For GaP (wurtzite), we search for the biaxial strain in the (11-20) plane that gives a minimum direct gap of 1.45 eV, within 0.02 eV, using vdW-DF2 as implemented in SIESTA 5.4.2. The calculations start from structures relaxed with PBEsol. We compute this quantity only at 0, +1.5, +3 and +4.5 %.

We start at +1.5 % and obtain 1.40 eV. This is too low, and a single run does not show which way to go, so we add a second run at 0 %, which gives 1.45 eV. This result lies within the tolerance, and the search ends.